**Searching among carbon-doped crystals for a crystal with a chosen substitution energy**

Calculations at the LDA level in Quantum ESPRESSO are used here to find, one by one, which of 8 carbon-doped crystals has a substitution energy of 2.1 eV, within 0.1 eV.

Listed here is change in volume per atom for the candidates, as found in earlier calculations.

```
candidate  crystal structure                                                                defect  change in volume (%)
GaInN2                  P3m1  C-doped, +0.75% biaxial strain in the (0001) plane, cell of 36 atoms                   0.5
Si3Ge3N8                  Pm                                             C-doped, cell of 28 atoms                   1.0
YSc2N3                I4/mmm                                             C-doped, cell of 30 atoms                   0.8
MoP                  WC type                                             C-doped, cell of 36 atoms                  -1.5
TaWMo3P5                P3m1                                             C-doped, cell of 40 atoms                  -1.3
ScAlInN3                P3m1                                             C-doped, cell of 24 atoms                   1.1
YB4                   P4/mbm                                             C-doped, cell of 40 atoms                  -0.8
SiGe                    Pmm2                                             C-doped, cell of 24 atoms                  -5.1
```

Among carbon-doped crystals, a larger change in volume per atom has mostly gone with a higher substitution energy in earlier results, and the choice here follows this.

For the first candidate, C-doped ScAlInN3, the substitution energy comes out at 4.4 eV. Since the result is above the target, C-doped TaWMo3P5 is chosen next for its smaller change in volume per atom of -1.3 %. Its result is 2.1 eV. Being within the tolerance, this crystal concludes the search.